I look among 11 films with (10-10) faces for one with a surface energy of 3.208 J/m², to within 0.100 J/m². Each candidate is calculated in turn with r2SCAN in VASP 6.6.1. Earlier calculations give the following mean nearest-neighbour distance for the candidates:

| candidate | crystal structure | film | mean nearest-neighbour distance (Å) |
|---|---|---|---|
| TiPdGe(10-10) | P-62m | 7.6 Å | 2.546 |
| ZnPbSeS(10-10) | P6_3mc | 6.8 Å | 2.494 |
| AlP(10-10) | NiAs type | 9.3 Å | 2.479 |
| TiMoC2(10-10) | R-3m | 5.3 Å | 1.979 |
| MgS(10-10) | P6_3mc | 10.4 Å | 2.362 |
| Cs3BrCl2(10-10) | P-3m1 | 8.6 Å | 3.290 |
| ZnS(10-10) | wurtzite | 9.8 Å | 2.273 |
| Ta2NbC3(10-10) | P-3m1 | 10.9 Å | 2.119 |
| Sr(10-10) | hcp | 7.2 Å | 4.147 |
| KAgBr2(10-10) | P-3m1 | 3.7 Å | 2.897 |
| PtTe(10-10) | NiAs type | 7.3 Å | 2.760 |

I go by a trend from earlier results for films with (10-10) faces: the ones with a larger mean nearest-neighbour distance mostly have a lower surface energy. For Cs3BrCl2(10-10), the first candidate, the surface energy is 0.288 J/m². That is below the target. I move to a smaller mean nearest-neighbour distance and take TiMoC2(10-10) (1.979 Å), which gives 3.237 J/m². This is the crystal I was looking for, and the search ends after two runs.